This report covers a search for the pressure that gives VO (I4/mmm) a density of 5.95 g/cm³ within 0.01 g/cm³, based on PBE calculations in Quantum ESPRESSO. No settings other than 0, 2, 4 and 8 GPa can be run.

Starting at 0 GPa, the result is 5.71 g/cm³. The result so far is too low, and pressure raises the density. On that basis the search continues with 4 GPa, which returns 5.83 g/cm³. The last two runs, joined by a straight line, point to roughly 8.0 GPa. Run at 8 GPa: 5.95 g/cm³. This is within tolerance of the target, and the search ends.